## Finding the biaxial strain in its plane that gives Sn3Se2S4 (single layer) a target film height

To find the biaxial strain in its plane that brings the film height of Sn3Se2S4 (single layer) to 3.172 Å (within 0.008 Å), I ran a series of PET-MAD-S 1.6 calculations in UPET. My runs are limited to 0, +0.75, +1.5 and +3 %, with nothing in between.

My first run was at +1.5 %, which gives 3.192 Å. That is too high, and one run doesn't tell me which way to go, so I made a second run at +3 %. It gives 3.150 Å. Between the neighbouring settings +1.5 % and +3 %, the result crosses 3.172 Å, yet both miss the tolerance. The best I have is +1.5 %, at 3.192 Å. If you draw a straight line between the two, it reaches 3.172 Å at about +2.21 %.